Target: a pressure of -3.8 GPa for PbSe (rock salt), within 0.4 GPa. Setting varied: volume per atom. Each run is calculated with r2SCAN+rVV10 in the unnamed code. Runs are available only at the following settings: 26.951, 27.209, 27.524, 27.768, 28.078, 28.097, 28.347, 28.671, 28.828, 28.925, 29.504, 29.814, 30.082, 30.682 and 31.552 Å³.

At 28.347 Å³, the first run yields 1.1 GPa.

The current value is too high. Since a smaller volume means a higher pressure, the next run uses 28.828 Å³, which gives 0.2 GPa.

The linear estimate from the last two runs is about 30.966 Å³. The run at 30.682 Å³, the closest available setting, gives -2.8 GPa.

Drawing a straight line through the last two results puts the target near 31.300 Å³. The next run uses 31.552 Å³ and gives -3.9 GPa.

The result matches the target -3.8 GPa within the tolerance, so no further runs are needed.